The study searches 12 films with (010) faces for one with an ionisation energy of 8.978 eV, within 0.100 eV. We compute the ionisation energy for one candidate after another, using r2SCAN+D3(BJ)-ATM in the unnamed plane-wave code. Earlier calculations give the band gap of each candidate, as the table lists.

<table>
<tr><th>candidate</th><th>crystal structure</th><th>film</th><th>band gap (eV)</th></tr>
<tr><td>ZnHg2Te2S(010)</td><td>–</td><td>13 Å, S at the surface</td><td>0.539</td></tr>
<tr><td>RuPSe(010)</td><td>P2_1/c</td><td>5.9 Å</td><td>0.357</td></tr>
<tr><td>Ag2S3(010)</td><td>Fdd2</td><td>12.3 Å</td><td>1.582</td></tr>
<tr><td>TaNbO5(010)</td><td>P2_1/m</td><td>9.6 Å</td><td>2.537</td></tr>
<tr><td>AlGa3As2P2(010)</td><td>Cm</td><td>5.9 Å</td><td>0.621</td></tr>
<tr><td>YScInN3(010)</td><td>Imm2</td><td>7.1 Å</td><td>1.590</td></tr>
<tr><td>Nb2Se3(010)</td><td>P2_1/m</td><td>3.4 Å</td><td>0.153</td></tr>
<tr><td>SiGeO4(010)</td><td>P2_1/c</td><td>6.6 Å</td><td>3.853</td></tr>
<tr><td>BaZnF4(010)</td><td>Cmc2_1</td><td>21.8 Å</td><td>5.388</td></tr>
<tr><td>ZnHg2Te3(010)</td><td>–</td><td>13 Å, Te at the surface</td><td>0.948</td></tr>
<tr><td>Ta2O5(010)</td><td>Cmmm</td><td>13.0 Å</td><td>1.416</td></tr>
<tr><td>Cu2GeS3(010)</td><td>Cc</td><td>17.0 Å</td><td>0.698</td></tr>
</table>

Among films with (010) faces, a larger band gap mostly goes with a higher ionisation energy, according to earlier results. The search uses this to pick the next candidate. For ZnHg2Te2S(010), the first candidate, we obtain an ionisation energy of 5.189 eV. Since the value lies below the target, we choose a larger band gap and calculate SiGeO4(010) (3.853 eV), which gives 8.912 eV. It is the crystal the search is after, so no further candidate is checked.